This entry records a search among 8 crystals of space group P3m1 that contain sulfur for one with a transverse speed of sound of 2.1 km/s, within 0.1 km/s. Candidates are calculated one after another with LDA, using CP2K 2026.2.

Each candidate's volume per atom is already known from earlier work and is given in the table below.

```
candidate,volume per atom (Å³)
Zn3HgSe2S2,21.676
ZnHgS2,21.532
Cd4TeSeS2,27.340
Cd2HgS3,24.519
Ge2SnS3,20.305
Cd2Hg2SeS3,25.400
CdZnS2,21.412
Zn2HgSeS2,21.657
```

In earlier results for crystals of space group P3m1 that contain sulfur, those with a larger volume per atom have mostly had a lower transverse speed of sound. This trend, which holds for crystals of space group P3m1 that contain sulfur, is used to guide the choice. First, Cd2HgS3 is calculated: 1.7 km/s. The result falls short of the target, so a crystal with a smaller volume per atom is needed. CdZnS2, with 21.412 Å³, gives 2.3 km/s. Drawing a straight line through the two latest results gives a volume per atom of about 22.448 Å³. Zn3HgSe2S2, with 21.676 Å³, is the nearest of those remaining and gives 2.1 km/s. This is the crystal that matches 2.1 km/s, so the search finishes here.